Locating the strain along [001] under uniaxial stress at which Sb2AsPO10 (C2) attains a target band gap

This study identifies, by calculation, the strain along [001] under uniaxial stress required for the band gap of Sb2AsPO10 (C2) to equal 3.90 eV within 0.01 eV. All runs use HSE06@PBE as implemented in GPAW. The calculations employ structures relaxed in advance with PBE. The search is restricted to the discrete settings -2.25, -1.5, -0.75 and 0 %.

The search begins at 0 %, where the value is 3.83 eV. The starting setting lay at the end of the available range and produced a value that was too low. Only settings on one side are thus admissible, and -0.75 %, tested next, gives 3.90 eV. This value meets the target within the tolerance, and no further calculations are required.